### Finding a crystal with a given surface energy among films with (11-20) faces

Goal: a surface energy of 0.83 J/m², within 0.04 J/m². Candidates: 11 films with (11-20) faces. Method: PBEsol in CP2K 2026.2, one candidate per run. Earlier calculations give the mean nearest-neighbour distance of each candidate. The table lists them.

| candidate | crystal structure | film | mean nearest-neighbour distance (Å) |
|---|---|---|---|
| Si2GeC(11-20) | R3m | 5.1 Å | 2.0057 |
| Tl3IBr2(11-20) | P-6m2 | 6.8 Å | 3.1622 |
| LaAl2Ge2(11-20) | P-3m1 | 6.5 Å | 2.6618 |
| CdPbTe2(11-20) | R-3m | 6.6 Å | 2.9422 |
| NbVCO(11-20) | R3m | 4.6 Å | 2.0091 |
| SnPbSeS(11-20) | R3m | 4.3 Å | 2.7057 |
| Ca2BrN(11-20) | R-3m | 7.3 Å | 2.4475 |
| CdSe(11-20) | NiAs type | 10.2 Å | 2.7009 |
| LaYS3(11-20) | P3m1 | 6.7 Å | 2.6506 |
| PdTe(11-20) | NiAs type | 12.5 Å | 2.7431 |
| NiAs(11-20) | NiAs type | 7.3 Å | 2.3438 |

We choose by mean nearest-neighbour distance. For films with (11-20) faces, a larger mean nearest-neighbour distance has mostly gone with a lower surface energy.

1. The calculation for Tl3IBr2(11-20) comes first. It gives a surface energy of 0.16 J/m².
2. This is too low, so we need a smaller mean nearest-neighbour distance. PdTe(11-20) has 2.7431 Å. Its result is 0.66 J/m².
3. Linear estimate for the mean nearest-neighbour distance: about 2.6006 Å. Nearest remaining candidate: LaYS3(11-20), with 2.6506 Å. Result: 0.80 J/m².

This crystal fits. The search stops here.